Screening crystals of four elements by density

There are 10 crystals of four elements to choose from. We want one with a density of 5.05 g/cm³, give or take 0.20 g/cm³. We calculate one candidate at a time with LDA in the unnamed plane-wave code. For each candidate, the mean atomic mass is known in advance. The values are listed here.

| candidate | structure | mean atomic mass (u) |
|---|---|---|
| BaSrTi2O6 | P4/mmm | 42 |
| Si3Sn2Pb2C3 | R3m | 77 |
| Y3GaInN5 | R3m | 52 |
| SrTiSeO2 | Pmm2 | 49 |
| ZrHf2Ti2N5 | R3m | 61 |
| Mg6TeSe3S2 | P3m1 | 48 |
| SrGdCuO4 | I4mm | 53 |
| Lu3GaInN5 | R3m | 78 |
| BaSrHf2O6 | Pmc2_1 | 68 |
| NbMoSe2S2 | P-6m2 | 68 |

Among crystals of four elements, a higher mean atomic mass mostly goes with a higher density. This is known from earlier results. It guided my choice.

We start with Si3Sn2Pb2C3. The result is 7.24 g/cm³.

The result is above the target. The next candidate should have a lower mean atomic mass. We choose BaSrHf2O6, at 68 u. It gives 8.28 g/cm³.

BaSrHf2O6 did not behave as expected. Its result is further from the target. This shows that mean atomic mass is not the only factor. We keep searching. Since the result is too high, we look for a lower mean atomic mass. SrTiSeO2 has 49 u. Its result is 4.91 g/cm³.

This result is within the tolerance, so the search is over. This is the crystal we wanted.